I wanted the share of Mg replaced by Ba at which MgO (rock salt) has a density of 3.59 g/cm³, to within 0.10 g/cm³. To find it, I ran PBEsol in Quantum ESPRESSO 7.5. The only settings available for runs are 0, 25, 50, 75 and 100 %.

At 75 % the result is 5.47 g/cm³. Since the result is too high and I could not yet tell which way to move, I tried 25 %: 4.16 g/cm³. By a straight line through the two latest results the target lies at about 3 %. At 0 %, the closest available, I get 3.57 g/cm³. This lies within the tolerance, which ends the search after three runs.